Locating a crystal with a specified band gap among crystals that contain rubidium

The aim is to find, among 12 crystals that contain rubidium, one with a band gap of 6.8 eV within 0.2 eV. Candidates are calculated one by one using HSE06@PBE in GPAW. Before these calculations, all structures had been relaxed with PBE.

Below, the candidates are listed together with their mean atomic mass, which is known beforehand.

| candidate | structure | mean atomic mass (u) |
|---|---|---|
| Rb4PdPtC4 | C2/m | 69.1 |
| Rb5H4Cl | I4/mmm | 46.7 |
| Cs3RbF4 | Cmmm | 70.0 |
| CsRbLi4I6 | C2/m | 84.0 |
| RbCdGeAs2 | P-1 | 84.1 |
| CsRbCl8 | Pc | 50.2 |
| Rb5AuSb2 | R-3m | 108.5 |
| RbNa3F4 | Pm-3m | 28.8 |
| Rb2HfF6 | P-3m1 | 51.5 |
| RbBiSe2 | R-3m | 113.1 |
| RbAuBr3 | C2/m | 104.4 |
| RbAu2Br3 | Cmcm | 119.9 |

Among crystals that contain rubidium, a higher mean atomic mass has mostly gone with a smaller band gap in earlier results. The search uses this to decide which candidate to try. For the first candidate, Rb4PdPtC4, the result is 2.2 eV. The result lies below the target. We therefore move to a lower mean atomic mass and try RbNa3F4 (28.8 u), which gives 6.7 eV. This is the crystal the search was looking for, so it ends here.